## Choosing the strain along [110] under uniaxial stress that gives Ba3HfSn2O9 (P4/mmm) a wanted density

At which strain along [110] under uniaxial stress does the density of Ba3HfSn2O9 (P4/mmm) come to 7.517 g/cm³, within 0.004 g/cm³? This is answered with calculations in UPET 0.3.1, using PET-MAD-S 1.6. Calculations are available only at -1, -0.5, 0, +0.5 and +1 %.

A first calculation at 0 % yields 7.540 g/cm³.

The last value was too high. It is known that stretching a crystal usually lowers its density. We therefore try +1 %. With this setting the result is 7.498 g/cm³.

A straight line through the last two runs reaches the target at about +0.55 %. The nearest available setting is +0.5 %. It gives 7.519 g/cm³.

This value is close enough to 7.517 g/cm³. The search ends after three runs.

The runs described above are summarized in the next table. Their order is the order in which they were made.

| strain (%) | density (g/cm³) |
|---|---|
| 0 | 7.540 |
| 1 | 7.498 |
| 0.5 | 7.519 |